**Which of the crystals that contain gallium has the wanted band gap**

Here 10 crystals that contain gallium are searched for a band gap of 2.393 eV, within 0.100 eV. rSCAN runs in GPAW take them one after another. Before these calculations, all structures had been relaxed with HSE06. The mean atomic mass is already known for every candidate:

```
candidate           mean atomic mass (u)
AlGaIn2N4 (Cmmm)                   47.80
GaCuS2 (I-42d)                     49.35
Ga3BN4 (P-43m)                     34.50
GaP (zinc blende)                  50.35
GaN (zinc blende)                  41.87
GaInCdSiAs4 (I-4)                  78.09
Ga2PN (Cm)                         46.11
Ga2CdSiAs4 (I-42m)                 72.45
GaAsO3 (R3m)                       38.53
GaSb (zinc blende)                 95.74
```

Among crystals that contain gallium, those with a higher mean atomic mass mostly have a smaller band gap, according to earlier results. The choice follows that.

1. First up: Ga3BN4. Result: 3.126 eV.
2. To bring the value down, the next candidate has a higher mean atomic mass: GaCuS2 (49.35 u). It returns 1.245 eV.
3. A straight line through the last two results puts the target at a mean atomic mass of about 40.29 u. Closest among those left is GaN (41.87 u), which gives 2.347 eV.

The search ends here, after three runs. This crystal is the one sought.